### A search among elemental crystals for a chosen bulk modulus

The search covered 8 elemental crystals, and the aim was a bulk modulus of 91 GPa, within 1 GPa. The bulk modulus was obtained for each candidate in turn with PBEsol+D3(BJ) in GPAW.

Previous calculations supplied the volume per atom of all candidates, which are set out in the following table.

| candidate | volume per atom (Å³) |
|---|---|
| Se (Pm-3m) | 20.9 |
| Al (fcc) | 15.6 |
| Sn (Pm-3m) | 26.7 |
| S (Pm-3m) | 15.9 |
| Bi (Pm-3m) | 32.1 |
| Mg (fcc) | 21.5 |
| Al (P6_3/mmc) | 15.7 |
| Sb (Pm-3m) | 27.3 |

In choosing among the candidates, use was made of earlier results for elemental crystals: those with a larger volume per atom had mostly shown a lower bulk modulus. The first crystal calculated was Bi. Its bulk modulus came out at 60 GPa. The value lay below the target. The next candidate therefore had a smaller volume per atom: Mg, with 21.5 Å³, which gave 41 GPa. Against expectation, the result for Mg lay further from the target, showing that the volume per atom was not all that counted. Further candidates followed. As the value was below the target, Al (fcc) was calculated next, having a smaller volume per atom, 15.6 Å³. It gave 92 GPa. It was thus the crystal that had been looked for, with a result matching the target of 91 GPa.